Setting the lattice parameter c of BeBr2 (Ibam) by way of the share of Br replaced by I

The question is at what share of Br replaced by I the lattice parameter c of BeBr2 (Ibam) equals 5.61 Å, give or take 0.02 Å. Each run is a PBE+D3(BJ) calculation in VASP 6.6.1. The choice is limited to 0, 25, 62.5, 75 and 100 %. Settings in between can't be run.

At 62.5 %, the result is 5.78 Å. That is too high. One run alone does not tell which way to go, so the next is at 100 %. It gives 5.96 Å. A straight line through the last two runs reaches the target at about 27 %. The nearest available setting is 25 %, which gives 5.60 Å. This meets the target, and we stop.